We search 11 crystals of two elements for a minimum direct gap of 4.279 eV, within 0.200 eV, with one DD-r2SCANH calculation in VASP 6.6.1 per candidate. All crystal structures were relaxed beforehand with HSE06. The mean atomic mass of each candidate is already known:

<table>
<tr><th>candidate</th><th>mean atomic mass (u)</th></tr>
<tr><td>GeSe2 (I-42d)</td><td>76.9</td></tr>
<tr><td>ZrO2 (I4_1/amd)</td><td>41.1</td></tr>
<tr><td>SnS2 (Fd-3m)</td><td>60.9</td></tr>
<tr><td>CdSe (wurtzite)</td><td>95.7</td></tr>
<tr><td>ZnO (wurtzite)</td><td>40.7</td></tr>
<tr><td>ZnS (wurtzite)</td><td>48.7</td></tr>
<tr><td>ZrO2 (rutile)</td><td>41.1</td></tr>
<tr><td>BeS (P4_2/mnm)</td><td>20.5</td></tr>
<tr><td>KN3 (R-3m)</td><td>20.3</td></tr>
<tr><td>ZnTe (wurtzite)</td><td>96.5</td></tr>
<tr><td>ZrO2 (Pbcn)</td><td>41.1</td></tr>
</table>

Among crystals of two elements, a higher mean atomic mass has mostly gone with a smaller minimum direct gap in earlier results. The choice is guided by this.

SnS2 comes first and gives 2.520 eV. This is too low, so a crystal with a lower mean atomic mass follows: ZnO (40.7 u), which gives 3.278 eV. Being too low, the result calls for a lower mean atomic mass. BeS, with 20.5 u, gives 5.559 eV. The search stopped without a match. A mean atomic mass between 20.5 u and 40.7 u would be expected from the results and the guiding rule, but no candidate left to try falls in that range. The value closest to it was 3.278 eV, obtained for ZnO.